Share of S replaced by Se as a control parameter for the lattice parameter b of Cd4TeS3 (Pmm2)

The target is a lattice parameter b of 8.76 Å for Cd4TeS3 (Pmm2), within 0.01 Å. The corresponding share of S replaced by Se is located by a sequence of r2SCAN calculations in VASP 6.6.1. The set of settings at which runs are possible is limited to 0, 33.3, 66.7 and 100 %.

The first run, at 100 %, gives 8.84 Å. The search began at an extreme of the available settings. The value obtained there was too high, which leaves only settings on one side. Of these, 66.7 % is taken next and gives 8.76 Å. This value meets the target of 8.76 Å within the tolerance, and no further run is needed.